# How the biaxial strain in its plane can be chosen to give CdBr2 (single layer) a set ionisation energy

For CdBr2 (single layer), we look for the biaxial strain in its plane that brings the ionisation energy to 7.340 eV, allowing a deviation of 0.006 eV, and we do so by running PBE calculations in Quantum ESPRESSO. In answering this, we are restricted to the settings at which a run can be made, namely -0.75, 0, +0.75 and +1.5 %.

At 0 %, the first calculation gives a value of 7.301 eV. That lies below the target. With only one run we do not yet know which way to move, so we add a run at −0.75 %, which yields 7.260 eV.

The straight line through the two most recent runs crosses the target at about +0.71 %. Taking the closest available setting, +0.75 %, we find 7.340 eV. This meets the target of 7.340 eV within the tolerance, which brings the search to an end.

The following table brings together the runs from the preceding discussion, arranged in the order in which they were done.

```
strain (%)	ionisation energy (eV)
0	7.301
-0.75	7.260
0.75	7.340
```